Determination of the pressure that gives Pd4SiGe (P-6m2) a specified mean nearest-neighbour distance

The search concerns Pd4SiGe (P-6m2) and asks which pressure brings its mean nearest-neighbour distance to 2.550 Å, within 0.001 Å. The answer is obtained from PBE calculations in VASP. Calculations are available only at 0, 1.5, 3, 4.5 and 6 GPa.

The search begins at 0 GPa, where the result is 2.572 Å.

Pressure usually brings the atoms closer together, as is known. As the value so far is too high, the search continues with 3 GPa, which produces 2.557 Å.

A straight line through the last two runs reaches the target at about 4.4 GPa. The nearest available setting lies at 4.5 GPa, where the result is 2.550 Å.

The value is thus close enough to the target of 2.550 Å, and the search concludes.

The runs described above are listed below in the order in which they were carried out.

| pressure (GPa) | mean nearest-neighbour distance (Å) |
|---|---|
| 0 | 2.572 |
| 3 | 2.557 |
| 4.5 | 2.550 |